A search over the pressure for the mean nearest-neighbour distance of ScZrNi3Ru3 (P-4m2)

At which pressure does the mean nearest-neighbour distance of ScZrNi3Ru3 (P-4m2) come to 2.6029 Å, within 0.0020 Å? This is determined here with LDA calculations carried out in SIESTA. It should be kept in mind that the runs are restricted to the settings 0, 2.5, 5 and 7.5 GPa.

The first calculation, at 0 GPa, gives 2.6152 Å. So far the value is too high. Since pressure usually brings the atoms closer together, the next setting should lie on the side that corrects this, and 2.5 GPa was chosen. It gave 2.6061 Å. The change was in the right direction, though too small, and the setting is therefore taken further, to 7.5 GPa. The result is 2.5869 Å. The target lies between the results at 2.5 GPa and 7.5 GPa, so the next run is made at 5 GPa, between the two. It gives 2.5977 Å. The target of 2.6029 Å lies between the results for 2.5 GPa and 5 GPa, which are neighbouring settings, yet neither result falls within the tolerance. The closest is 2.5 GPa, with 2.6061 Å. A straight line between the two results reaches the target at about 3.5 GPa.